## Finding the biaxial strain in the (11-20) plane that gives AlGaIn2O6 (P-6m2) the wanted minimum direct gap

The aim here is to find the biaxial strain in the (11-20) plane at which the minimum direct gap of AlGaIn2O6 (P-6m2) reaches 1.768 eV, within 0.020 eV. The calculations use vdW-DF-C09 in SIESTA. The calculations start from structures that had already been relaxed with PBE. The settings available for the runs were -1.5, 0, +1.5 and +3 %, and no others.

The first run, at +1.5 %, gives 1.637 eV. The result falls short of the target, and one run gives no direction, so the next run is at -1.5 %. It gives 1.903 eV. From the last two runs, a linear estimate gives about 0.0 %. We take the nearest available setting, 0 %, and obtain 1.780 eV. With this result inside the tolerance, we can stop the search.